Task: search 11 films with (0001) faces for a work function of 4.446 eV within 0.040 eV, running LDA in CP2K for one candidate at a time. Start from mean nearest-neighbour distance, known for each candidate from earlier calculations.

```
candidate,crystal structure,film,mean nearest-neighbour distance (Å)
Ag(0001),P6_3/mmc,11.7 Å,2.8374
In3Sn2(0001),–,"14 Å, Sn at the surface",3.1806
Al(0001),P6_3/mmc,16.5 Å,2.7898
VSi2(0001),P6_222,8.4 Å,2.4471
Te(0001),P3_121,7.9 Å,3.0207
Cu2Sn3(0001),P6_3/mmc,18.8 Å,2.5993
In3Bi2(0001),–,"14 Å, Bi at the surface",3.2834
In(0001),–,"14 Å, In at the surface",3.1948
Al2In3(0001),–,"14 Å, Al at the surface",3.0187
Ni3Sn(0001),P6_3/mmc,8.4 Å,2.4740
Y(0001),hcp,8.4 Å,3.3875
```

Use the trend found earlier for films with (0001) faces: a larger mean nearest-neighbour distance mostly means a smaller work function.

1. We start with Ag(0001): 4.957 eV.
2. To bring the value down, we choose a larger mean nearest-neighbour distance. In(0001) has 3.1948 Å and gives 4.068 eV.
3. A linear estimate places the target at about 3.0428 Å in mean nearest-neighbour distance. Of the remaining crystals, Te(0001) (3.0207 Å) is nearest. Result: 5.241 eV.
4. A straight line through the last two results puts the target at a mean nearest-neighbour distance of about 3.1387 Å. Of the crystals left, In3Sn2(0001) comes nearest (3.1806 Å), and it gives 4.450 eV.

Its value matches 4.446 eV within the tolerance, so this is the crystal looked for.